### Screening crystals that contain boron by net spin moment per atom: a guide for beginners

This search asks which of 9 crystals that contain boron reaches a net spin moment per atom of 0.27 μB, with a tolerance of 0.04 μB. The calculations use PBE+U in VASP and treat the candidates one by one. We can draw on earlier calculations here, since they give the volume per atom of every candidate. The table that follows summarizes them.

| candidate | structure | volume per atom (Å³) |
|---|---|---|
| Gd2CoRh5B2 | P4/mbm | 14.5 |
| GdLuNi8B2 | P6/mmm | 12.3 |
| Fe5B3O9F | Cm | 10.7 |
| EuMn6Fe6B6 | R-3m | 10.8 |
| SrVB3O7 | Cmme | 9.5 |
| GdY2MoB7 | Cmcm | 12.1 |
| Eu3Ag8B6 | Fmmm | 16.4 |
| Na2Ni2B2O7 | Cc | 12.3 |
| Gd3WBO9 | P6_3 | 12.8 |

To choose among the candidates, we rely on earlier results for crystals that contain boron. In those, a larger volume per atom has mostly been accompanied by a larger net spin moment per atom. For EuMn6Fe6B6, the first candidate, the result is 0.71 μB. To bring the value down toward the target, we pick a crystal with a smaller volume per atom, namely SrVB3O7 with 9.5 Å³. It yields 0.17 μB. To bring the value up toward the target, we pick a crystal with a larger volume per atom, namely Fe5B3O9F with 10.7 Å³. It yields 0.22 μB. At this point the search has come to an end without a match. Judging from the results so far and the rule that guided the search, the crystal we are looking for should have a volume per atom between 10.7 Å³ and 10.8 Å³. However, none of the candidates we have not yet tried falls in that range, so there is nothing left to test. The closest result we obtained was that of Fe5B3O9F, at 0.22 μB, after three runs in total.